# Control of mean nearest-neighbour distance in ZnGeP2 (I-42d) by biaxial strain in the (110) plane

In this example, runs with LDA in CP2K are made at different settings of biaxial strain in the (110) plane until the mean nearest-neighbour distance of ZnGeP2 (I-42d) lies within 0.0010 Å of 2.3197 Å. Only the settings -1, -0.5, 0, +0.5 and +1 % can be computed.

The search starts at 0 %. The result there is 2.3140 Å. Result so far: too low. Physical basis for the next step: stretching a crystal usually moves its atoms apart. Next setting: +1 %, giving 2.3201 Å. This is within the tolerance, so the search ends. Linear interpolation between the runs places the exact value 2.3197 Å at roughly +0.934 %.